The aim is to find the pressure at which SrEuZrHfO6 (F-43m) has a volume per atom of 14.16 Å³, to within 0.02 Å³. Calculations were performed with PBE using VASP. Results exist for the settings 0, 2, 4 and 6 GPa only. Intermediate settings were not computed.

Starting at 0 GPa, the value obtained is 14.32 Å³.

As pressure lowers the volume per atom, and the value obtained so far was too high, the search continued with 4 GPa. The result was 13.98 Å³.

A linear estimate from the last two results places the target near 1.9 GPa. The closest setting, 2 GPa, gives 14.15 Å³.

The search therefore ends, having required three runs in total.